The question is which strain along [100] under uniaxial stress gives Ca2TaAlO6 (I4/m) a volume per atom of 11.32 Å³, within 0.01 Å³. Runs at several settings with SevenNet-l3i5 in SevenNet answer it. For reference, the available settings are -3, -2, -1 and 0 %, and no others.

A first run is made at 0 %. The result is 11.44 Å³. So far the result is too high, and stretching a crystal usually gives it more volume. The search therefore continues with -1 %, and the value becomes 11.38 Å³. A straight line through the last two runs reaches the target at about -2.0 %. The nearest available setting is -2 %, which gives 11.32 Å³. This lies within the tolerance, so the search ends after three runs.